## Identifying, among crystals that contain tin, a crystal of given Young's modulus

Among 11 crystals that contain tin, one with a Young's modulus of 243.28 GPa to within 7.00 GPa is sought. Candidates are calculated one after another, using PBE in the unnamed code. The candidates and their volume per atom, known from earlier calculations, are as follows.

```
candidate,structure,volume per atom (Å³)
Ba2ZrSnO6,P4/mmm,14.833
Sn3P4,P6_3/m,30.247
SnO2,P4_2/mnm,12.577
GeSn4C3,P-43m,19.414
Li2MgSn,P4/mmm,19.410
Si4GeSn,P3m1,23.327
GeSnO3,R32,12.932
Ti2Sn3O10,P4_2/mnm,11.811
SnS2,Fd-3m,24.471
KTlSnF6,P3m1,17.620
SrSn3Te4,Pm-3m,34.316
```

Earlier results show that for crystals that contain tin the Young's modulus is mostly lower when the volume per atom is larger. The choice of candidates follows this trend.

The first candidate is SnO2, with a calculated Young's modulus of 217.43 GPa. This is below the target, so a crystal with a smaller volume per atom is taken next: Ti2Sn3O10, with a volume per atom of 11.811 Å³. It gives 239.19 GPa. This meets the target within the tolerance, and the crystal sought is thus identified.